Among 13 crystals that contain zinc, I looked for a band gap of 2.77 eV to within 0.20 eV, calculating one candidate at a time with LAK in VASP 6.6.1. The structures themselves come from an earlier relaxation with r2SCAN.

The table gives the mean atomic mass of each candidate, which I knew beforehand:

| candidate | mean atomic mass (u) |
|---|---|
| NaZnBO3 (C2/c) | 24.53 |
| La2Zn6GeSn2 (Amm2) | 89.10 |
| Zn4AlInO7 (P6_3/mmc) | 39.64 |
| ZrTaZnPt (P4mm) | 133.16 |
| MgZn3C4N8 (R-3m) | 23.78 |
| Zn2Cd2TeS3 (Pmmm) | 72.42 |
| MgZn (CsCl type) | 44.84 |
| Hf4ZnCdO10 (Amm2) | 65.73 |
| Mg3Zn5Te8 (Pm) | 88.79 |
| Lu2Zn17 (R-3m) | 76.92 |
| Mg3ZnTe4 (Cmmm) | 81.09 |
| ZnCu2O4 (spinel) | 36.64 |
| Zn3Al2S6 (R3) | 40.22 |

Earlier results for crystals that contain zinc show that those with a higher mean atomic mass mostly have a smaller band gap, and I used this to guide my choice. I began with Lu2Zn17 and got 0.00 eV. That is too low, so next comes a crystal with a lower mean atomic mass: MgZn3C4N8, with 23.78 u. It gives 2.66 eV. That value is what I was looking for, so the search ends with this crystal.